## The shear modulus we want: a search through crystals that contain aluminium

The task is to find, among 15 crystals that contain aluminium, one whose shear modulus is 53.4 GPa, within 2.0 GPa. I calculate candidates one by one with SevenNet-0 in SevenNet. Earlier calculations give the formation energy for each candidate, listed below.

| candidate | structure | formation energy (eV/atom) |
|---|---|---|
| Al2In4SbAs4P | P1 | −0.287 |
| Al2Ga2Sb3P | Pm | −0.212 |
| Mg3Sc2Al3InO12 | Cm | −2.893 |
| YScAl2In2N6 | P3m1 | −0.801 |
| AlRh | CsCl type | −1.112 |
| MnAl4CoNi4 | P4mm | −0.538 |
| Al3CoRu2 | Cmmm | −0.675 |
| V4AlSe8 | F-43m | −0.787 |
| Al2CoRu | P4/mmm | −0.675 |
| AlIn6As7 | I-4m2 | −0.261 |
| MnAl4Ni | I4/mmm | −0.385 |
| Al2CuIr | P3m1 | −0.203 |
| ZrHfAl6 | Cmcm | −0.452 |
| ScAl3O6 | R-3 | −3.128 |
| Al2GaAsP2 | Cm | −0.527 |

Among crystals that contain aluminium, a higher formation energy mostly goes with a lower shear modulus, according to earlier results. That guides which candidate I try.

First comes AlIn6As7. Its shear modulus is 18.4 GPa. That is too low, so I take a crystal with a lower formation energy next: AlRh, whose formation energy is −1.112 eV/atom. It gives 53.0 GPa. It falls within the tolerance, so this crystal is the one, found after two runs.